Target: a volume per atom of 10.277 Å³ for TaWC2 (C2/m), within 0.010 Å³. The setting varied is biaxial strain in the (001) plane, and the volume per atom is calculated with LDA using SIESTA. Only the following settings can be checked: -2.25, -1.5, -0.75 and 0 %.

The first run, at 0 %, gives 10.476 Å³. So far the value is too high, and stretching a crystal usually gives it more volume. On that basis −0.75 % is next. Outcome: 10.373 Å³. Drawing a straight line through the last two results puts the target near −1.45 %. At −1.5 %, the nearest setting available, the result is 10.278 Å³. This lies within tolerance of the target of 10.277 Å³, and the search ends after three runs.